Calculations with PBEsol, performed in VASP, are used to determine the strain along [110] under uniaxial stress at which Ta2Al (P4_2/mnm) attains a density of 12.85 g/cm³, to within 0.01 g/cm³. The set of settings at which calculations were possible is limited to -1, -0.5, 0, +0.5 and +1 %.

A first run is made at 0 %, giving 12.88 g/cm³. At this stage the result is too high. It is known that stretching a crystal usually lowers its density, and the search therefore moves to +0.5 %. This setting gives 12.85 g/cm³. Since this agrees with the target of 12.85 g/cm³ to within the tolerance, the search concludes after two runs.